The question was at which biaxial strain in the (110) plane the in-plane stress of CoNi2Si6 (I4/mmm) reached -0.978 GPa, within 0.100 GPa. I answered it with calculations using SevenNet-l3i5 in SevenNet. Runs were possible at -1, -0.5, +0.5 and +1 % and at no other settings.

At +0.5 %, the first result was 0.493 GPa. Since more stretching needs more tensile stress and the current value was too high, the next run went to -0.5 %. That run gave -0.469 GPa. Drawing a straight line through the last two results put the target at roughly -1.03 %, so I ran the closest available setting, -1 %. It gave -0.925 GPa. That matched the target of -0.978 GPa within the tolerance, so I stopped.